The exercise asked which of 13 crystals of space group I4_1/amd had a band gap of 4.80 eV, within 0.20 eV. The band gap was calculated with PBE0@PBE in GPAW, one candidate at a time. Before these calculations, the crystal structures had been relaxed with PBE. The mean atomic mass of each candidate was already known and was listed in the table below.

| candidate | mean atomic mass (u) |
|---|---|
| NaReS4 | 56.24 |
| ZrSnO4 | 45.66 |
| SiO2 | 20.03 |
| YAsO4 | 37.97 |
| HfO2 | 70.16 |
| NaLuO2 | 57.49 |
| HfSiO4 | 45.10 |
| HfSnO4 | 60.20 |
| NbBO4 | 27.95 |
| TlReS4 | 86.47 |
| ZrSiO4 | 30.55 |
| CsReS4 | 74.56 |
| ZrO2 | 41.07 |

The choice was guided by earlier results for crystals of space group I4_1/amd: among them, a higher mean atomic mass mostly came with a smaller band gap.

A first run was made for ZrSiO4, giving 7.49 eV.

The last value exceeded the target, so NaReS4, with its higher mean atomic mass of 56.24 u, was calculated next, giving 1.81 eV.

Drawing a straight line through the last two results, we estimated that the target lay at a mean atomic mass of about 42.72 u. The closest remaining candidate was ZrO2 (41.07 u), which gave 6.58 eV.

A straight line through the last two results put the target at a mean atomic mass of about 46.73 u. Of the remaining candidates, ZrSnO4 came nearest, at 45.66 u, and gave 4.89 eV.

This crystal fell within the tolerance, so the search was complete after four runs.